Ag3Sn (Pmmn): the biaxial strain in the (100) plane required for a prescribed density

Calculations at the HSE06 level in the unnamed plane-wave code were used to locate the biaxial strain in the (100) plane at which Ag3Sn (Pmmn) attains a density of 9.73 g/cm³, to within 0.02 g/cm³. Runs can be carried out only at -2, -1, 0, +1 and +2 %, with no intermediate settings.

The first run, at 0 %, gives 9.63 g/cm³. So far the value is too low. It is known that stretching a crystal usually lowers its density, and the search therefore continues with -1 %, for which we obtain 9.74 g/cm³.

The result lies close enough to 9.73 g/cm³ to fall within the tolerance, and no further runs are needed. By interpolating between the calculated points, we estimate that exactly 9.73 g/cm³ is reached near -0.91 %.